A formation energy of -2.88 eV/atom, within 0.10 eV/atom, is wanted from one of 14 crystals that contain hafnium. Calculations with PBE in GPAW 26.7.0 test the candidates one after another. We already know the volumes per atom from earlier calculations. They are:

| candidate | structure | volume per atom (Å³) |
|---|---|---|
| HfTiSi2O8 | I-4m2 | 10.62 |
| Zr2HfTiSi8 | Cm | 16.16 |
| HfO2 | fluorite | 11.03 |
| HfTiPb2O6 | Fm-3m | 13.44 |
| ScHf5FeSb2 | Amm2 | 20.94 |
| Zr3Hf2NbZn6 | Cmm2 | 18.19 |
| HfTa2Nb4N7 | C2/m | 10.93 |
| HfPtSi2 | Pmma | 16.46 |
| HfO2 | P4_2/nmc | 11.33 |
| ZrHfPb2O6 | R3m | 14.88 |
| ZrHfSn2O8 | I-4 | 11.66 |
| Sr3Hf3Al16 | C2/m | 20.68 |
| MgHfTiPbO6 | R3m | 13.44 |
| Hf4Ti2SiGeO16 | Pmmm | 11.34 |

A guide for crystals that contain hafnium: when the volume per atom is larger, the formation energy is mostly higher. Earlier results show this. The first calculation, for Zr3Hf2NbZn6, gives a formation energy of -0.13 eV/atom. That is too high. So we take a crystal with a smaller volume per atom: HfTiSi2O8, at 10.62 Å³. It gives -2.89 eV/atom. This is the crystal we looked for.